Tuning the band gap of C (diamond) through the thickness of a hydrogen-capped film with (111) faces

Using GLLB-SC in GPAW 26.7.0, we seek the thickness of a hydrogen-capped film with (111) faces for which the band gap of C (diamond) comes to 6.410 eV, allowing a tolerance of 0.020 eV. Before these calculations, the structures had been relaxed with PBEsol. Runs were possible at 4.1, 6.2, 8.2 and 10.3 Å and at no other settings, which limits the question to these points.

We begin at 8.2 Å, which yields 6.126 eV. The value is too low. Because one run cannot indicate the direction, a second one at 6.2 Å is needed, and it gives 6.217 eV.

The last step went the right way but not far enough, so the next run is at 4.1 Å, further on. It gives 6.423 eV. This lies within the tolerance, so the search ends here.